# Searching point defects in crystals that contain niobium for a given change in volume per atom

Which of 13 point defects in crystals that contain niobium has a change in volume per atom of 1.5 %, within 0.2 %? The change in volume per atom is calculated with PBE+D3(BJ) in VASP, one candidate at a time. The table below lists the distance to the site's neighbours of every candidate, taken from earlier calculations.

```
candidate   crystal structure                      defect  mean distance to neighbours (Å)
NbMoSe3S                 P3m1   I-doped, cell of 24 atoms                           2.7255
NbWSe3S                  P3m1                    16.7% Bi                           3.0106
NbWMo2Se8                P3m1                    16.7% Al                           2.5812
NbCl4                    C2/m  Te-doped, cell of 30 atoms                           2.6906
TaNbSeS3                 P3m1  Sc-doped, cell of 24 atoms                           2.5424
TiNbSn2S8                P3m1  In-doped, cell of 36 atoms                           2.5798
NbMoSe4                 P-6m2   V-doped, cell of 24 atoms                           2.4933
NbSeS                    P3m1                      25% In                           2.6608
NbMo3S8                  Pmm2  In-doped, cell of 24 atoms                           2.5636
NbWTeS3                  P3m1  In-doped, cell of 24 atoms                           2.6000
NbSnS4                  P-3m1  Ga-doped, cell of 24 atoms                           2.4492
NbReTeS3                 P3m1   P-doped, cell of 24 atoms                           2.4110
Nb2Mo2Se7S               P3m1   P-doped, cell of 36 atoms                           2.4138
```

The choice is guided by earlier results for point defects in crystals that contain niobium, in which a larger distance to the site's neighbours mostly comes with a larger change in volume per atom. Our first choice is In-doped NbMo3S8, and its change in volume per atom is 3.9 %. Since the value is too high, we choose P-doped Nb2Mo2Se7S, whose distance to the site's neighbours is smaller, at 2.4138 Å. Its result is -1.0 %. The linear estimate from the last two results is a distance to the site's neighbours of about 2.4902 Å. Of the crystals left, V-doped NbMoSe4, at 2.4933 Å, is nearest, and it gives -0.6 %. Too low. A larger distance to the site's neighbours should help, so the next candidate is Sc-doped TaNbSeS3, with a distance to the site's neighbours of 2.5424 Å. It gives 1.4 %. This crystal meets the target of 1.5 % within the tolerance, so it is the one we wanted.